Calculations with the unnamed code at the PBEsol level are applied to 12 crystals of space group P4/mmm, one at a time, to find a crystal whose volume per atom is 22.4 Å³ within 0.4 Å³. Listed below is the known mean atomic mass of each candidate crystal.

| candidate | mean atomic mass (u) |
|---|---|
| SrCaRu2O6 | 42.58 |
| SrMgF4 | 31.32 |
| Sr2NbInO6 | 47.90 |
| V3W | 84.17 |
| NaLaZr2O6 | 44.03 |
| NbPtRu2 | 122.53 |
| CaFeO2 | 31.98 |
| LuBi2ClO4 | 86.55 |
| In2Ag | 112.50 |
| ZnCoPb2Se4 | 106.82 |
| CuGeTe2 | 97.84 |
| Li5HfAs2N | 41.89 |

For crystals of space group P4/mmm, earlier results show that the mean atomic mass and the volume per atom mostly rise together, with a higher mean atomic mass usually coinciding with a larger volume per atom, and the search made use of this.

1. Calculated first, NaLaZr2O6 has a volume per atom of 13.7 Å³.
2. Since the target is undershot, the next candidate is ZnCoPb2Se4, whose mean atomic mass is higher at 106.82 u, and it returns 27.5 Å³.
3. A straight line through the last two points indicates a mean atomic mass of about 83.61 u, and V3W, whose mean atomic mass of 84.17 u is the nearest among the rest, returns 13.6 Å³.
4. The linear estimate points to a mean atomic mass of about 98.51 u, and among the crystals still available CuGeTe2, at 97.84 u, lies closest. It gives 22.4 Å³.

The crystal thus satisfies the requirement, and the search concluded after four runs.